At what share of Na replaced by K does NaCl (rock salt) arrive at a density of 2.077 g/cm³, give or take 0.006 g/cm³? The search below answers this with PBEsol calculations in Quantum ESPRESSO. Runs are available at 0, 25, 50, 75 and 100 % and at no other settings.

Starting at 0 %, the calculation returns 2.200 g/cm³. The search began at the edge of the range, where the result turned out too high. That narrowed the options to settings on one side only, and the following run, with 50 %, gives 2.073 g/cm³. This result is close enough to the target of 2.077 g/cm³, and the search stops. Between the runs, the value would hit exactly 2.077 g/cm³ at about 48.4 %.